### Finding the share of Sr replaced by Ca that gives SrSe (rock salt) a desired Young's modulus

To find out which share of Sr replaced by Ca gives SrSe (rock salt) a Young's modulus of 65.39 GPa, within 0.70 GPa, we carry out a series of PET-OMAD-S calculations in UPET. Calculations are available only at the following settings: 0, 25, 75 and 100 %.

The search opens with a run at 100 %, which gives 79.14 GPa.

Starting at the limit of the range, the first run gave too high a value. The remaining settings all lie on one side of it. Of these, 75 % comes next. Its run gives 77.26 GPa.

Since the last step helped but fell short, we take a further step to 0 %, which gives 65.73 GPa.

This is close enough to 65.39 GPa to end the search, which took three runs in total.